### GaIn3Se4 (single layer): setting the mean nearest-neighbour distance by strain along the line at right angles to a shortest lattice vector under uniaxial stress

This section looks for the strain along the line at right angles to a shortest lattice vector under uniaxial stress that brings the mean nearest-neighbour distance of GaIn3Se4 (single layer) to 2.611 Å within 0.001 Å. Each run is a PET-OMat-S calculation in UPET 0.3.1. Runs can only be done at the following settings: 0, +1.2, +2.4 and +4.8 %.

Starting at +4.8 %, we obtain 2.630 Å. We know that stretching a crystal usually moves its atoms apart. With the current value too high, that points towards +2.4 %, and the run there gives 2.621 Å.

From the last two runs, a linear estimate puts the target at roughly −0.3 %. We run at 0 %, as close as we can get, and obtain 2.611 Å. That is close enough to 2.611 Å, and the search ends after three runs.